# Picking one of the crystals that contain tellurium by its maximum zone-centre phonon frequency without LO shift

Among 10 crystals that contain tellurium, we looked for one with a maximum zone-centre phonon frequency without LO shift of 125.4 cm⁻¹, within 8.0 cm⁻¹. The maximum zone-centre phonon frequency without LO shift was calculated with PBE in SIESTA, candidate by candidate. The mean atomic mass was already known for every candidate. It is listed below.

```json
[
  {"candidate": "Zn2TeSe", "structure": "P-4m2", "mean atomic mass (u)": 84},
  {"candidate": "ZnTe", "structure": "wurtzite", "mean atomic mass (u)": 96},
  {"candidate": "ZnCd4TeSe4", "structure": "R3m", "mean atomic mass (u)": 96},
  {"candidate": "SnPbTe2", "structure": "R-3m", "mean atomic mass (u)": 145},
  {"candidate": "MgZnCd2Te4", "structure": "Cm", "mean atomic mass (u)": 103},
  {"candidate": "RbInTe2", "structure": "I4/mcm", "mean atomic mass (u)": 114},
  {"candidate": "Y3Te3N", "structure": "P-62m", "mean atomic mass (u)": 95},
  {"candidate": "HgPbTe2", "structure": "R3m", "mean atomic mass (u)": 166},
  {"candidate": "HgPb3Te4", "structure": "R3m", "mean atomic mass (u)": 167},
  {"candidate": "Zn4TeSeS2", "structure": "P3m1", "mean atomic mass (u)": 67}
]
```

The choice followed earlier results for crystals that contain tellurium. In these, the maximum zone-centre phonon frequency without LO shift was mostly lower where the mean atomic mass was higher. First came Zn4TeSeS2. Its maximum zone-centre phonon frequency without LO shift was 335.4 cm⁻¹. The result was above the target. We chose RbInTe2, whose mean atomic mass was higher at 114 u. It gave 183.2 cm⁻¹. That was too high. So a crystal with a higher mean atomic mass came next: HgPbTe2, with 166 u. It gave 126.2 cm⁻¹. That was within the tolerance, so this crystal was the one sought. No more crystals were tried.